ZrTi2NbSi8 (Pm): control of the transverse strain by variation of the strain along [100] under uniaxial stress

Calculations with PET-OMAD-S, performed in UPET 0.3.1, are used to find the strain along [100] under uniaxial stress that brings the transverse strain of ZrTi2NbSi8 (Pm) to 0.46 % within 0.06 %. Runs can be carried out at -2, -1, +1 and +2 % and at no other settings.

At -2 %, a value of 0.63 % is obtained. It is known that a crystal that is stretched in one direction usually shrinks across it. With the value so far too high, +1 % was therefore calculated next, giving -0.30 %. A linear estimate from the last two runs places the target at about -1.5 %. The calculation is therefore performed at -1 %, the closest available setting, and yields 0.32 %. No setting was found within the tolerance. The target, 0.46 %, falls between the values for the neighbouring settings -2 % and -1 %, of which -1 % comes closest with 0.32 %. A straight line between them gives the target at approximately -1.5 %.